Finding the strain along [110] under uniaxial stress that gives Al2CoCu (P4/mmm) a chosen volume per atom

I want to find the strain along [110] under uniaxial stress at which Al2CoCu (P4/mmm) has a volume per atom of 12.349 Å³, within 0.006 Å³. For this I use MACE-MPA-0 in MACE 0.3.16. The runs I have available cover 0, +0.8, +1.6 and +2.4 % and nothing in between.

To start, I take 0 % and get 12.272 Å³. Since the value is too low and stretching a crystal usually gives it more volume, I shift to +0.8 %. The result there is 12.310 Å³. A linear estimate based on the last two runs points to about +1.62 %. At +1.6 %, the nearest available setting, the result is 12.352 Å³. That is within the tolerance, so I stop here.